A series of PBE calculations in VASP was undertaken to establish the share of Hf replaced by Ti at which the lattice parameter a of ZrHf3O8 (I-42m) lies within 0.0100 Å of 4.9845 Å. Calculations can be carried out only at the following settings: 0, 33.3, 66.7 and 100 %.

The initial run was made at 100 % and produced 4.8875 Å.
The starting setting was the most extreme one available. Its value fell short of the target. Settings on the far side do not exist, so the search moved the other way. With 66.7 %, the value is 4.9837 Å.
The result is within the tolerance, so no further runs are required.